### Finding the wanted maximum atomic spin moment among crystals of space group Cmcm

Using PBE+U in VASP, we calculate the maximum atomic spin moment of 14 crystals of space group Cmcm one at a time until one lies within 0.1 μB of 3.0 μB.

For each candidate the volume per atom is already known from previous calculations, as shown below.

| candidate | volume per atom (Å³) |
|---|---|
| SrLaNiO4 | 13.33 |
| VAl2F9 | 13.78 |
| EuGa3Co2 | 17.09 |
| La3Ni2O7 | 12.95 |
| Na4Li2VO5 | 12.32 |
| V2RhO5 | 11.98 |
| MnAg2OF4 | 16.26 |
| La3CoPbO8 | 15.83 |
| K2MnO3 | 15.97 |
| NaCaVO4 | 14.45 |
| ZrFeAgF7 | 14.56 |
| CrGa2O5 | 11.27 |
| CsTiMnF7 | 15.30 |
| BaCo2Ge2O7 | 15.70 |

For crystals of space group Cmcm, earlier results link a larger volume per atom to a larger maximum atomic spin moment in most cases. The choice of candidates follows this rule.

1. We start with La3Ni2O7 and obtain a maximum atomic spin moment of 1.6 μB.
2. This is too low, so the next candidate has a larger volume per atom: NaCaVO4, with 14.45 Å³. It gives 0.0 μB.
3. The result for NaCaVO4 moved away from the target, against the rule of thumb. The volume per atom is therefore not all that counts, and the search goes on. Since the value is below the target, the next choice is EuGa3Co2, whose volume per atom is larger at 17.09 Å³. The result is 6.7 μB.
4. A straight line through the last two results puts the target at a volume per atom of about 15.63 Å³. Of those left, BaCo2Ge2O7 comes nearest (15.70 Å³), and it gives 2.7 μB.
5. Drawing a straight line through the last two results gives a volume per atom of about 15.80 Å³ for the target. Next, then, is La3CoPbO8 (15.83 Å³), with 3.0 μB.

This crystal is the one that was looked for, and the search ends.